### Finding the share of Al replaced by In at which AlF3 (ReO3 type) reaches a target shear modulus

Here is how I found the share of Al replaced by In at which AlF3 (ReO3 type) has a shear modulus of 36.70 GPa, to within 2.00 GPa. All runs were done with PBEsol in VASP. The settings open to us are 0, 33.3, 66.7 and 100 %, and no other values can be run.

At 33.3 %, the first calculation came out at 55.09 GPa.

This was above the target, but with only one run I could not tell which direction to take, so I tried 0 % next and got 79.97 GPa.

A linear estimate from the last two runs gives roughly 58 %, and since 66.7 % is the nearest available setting, I ran that and obtained 42.93 GPa.

This was in the right direction but still short, so I continued to 100 % and got 35.57 GPa.

Since this lies within the tolerance, the search was complete after four runs.

The runs I mentioned are gathered in the following table, in the same order as I ran them.

```
share replaced (%),shear modulus (GPa)
33.3,55.09
0,79.97
66.7,42.93
100,35.57
```